### The pressure at which ZrWSe5 (I4mm) reaches a given density

To find the pressure at which ZrWSe5 (I4mm) has a density of 6.441 g/cm³ (within 0.100 g/cm³), calculations were run with GFN1-xTB using tblite. Calculations exist at 0, 1.5, 3 and 6 GPa. Settings in between were not run.

A first run is made at 1.5 GPa. It gives 4.161 g/cm³.
The value so far is too low. Since pressure raises the density, the next run uses 3 GPa, which gives 4.427 g/cm³.
Moving further in the same direction, the run at 6 GPa gives 6.375 g/cm³.
This meets the target of 6.441 g/cm³ within the tolerance. The search took three runs in total.